Here the goal is a density of 3.94 g/cm³ for TiSi2 (Fddd), to within 0.01 g/cm³, by adjusting the biaxial strain in the (001) plane. I did the calculations with PET-OMat-S in UPET 0.3.1. Runs are only possible at -2, -1, 0, +1 and +2 %, so I'll stick to those.

I started at -2 % and got 4.21 g/cm³.

The result so far is too high, and stretching a crystal usually lowers its density. That points to 0 %, and the run there gave 4.07 g/cm³.

A linear estimate from the last two runs gives roughly +1.9 %, so the next run was at +2 %, the closest I can do, with 3.94 g/cm³.

This is close enough to 3.94 g/cm³, so no further runs were needed.